For V3B4 (Immm), the biaxial strain in the (001) plane was sought at which the in-plane stress equalled −5.620 GPa to within 1.000 GPa. All runs used PBEsol in VASP. The calculations could be set up at -1.6, -0.8, +0.8 and +1.6 % and at no other settings.

The starting point was −1.6 %. The result was −11.892 GPa. Because more stretching needs more tensile stress, and because the value so far was too low, the search continued with +0.8 %. This run gave 5.377 GPa. A straight line through the last two runs reached the target at about −0.73 %. The nearest available setting was −0.8 %, which gave −5.750 GPa. This was within the tolerance, and the search ended after three runs.

A complete log of the runs, in order of execution, follows.

| strain (%) | in-plane stress (GPa) |
|---|---|
| −1.6 | −11.892 |
| 0.8 | 5.377 |
| −0.8 | −5.750 |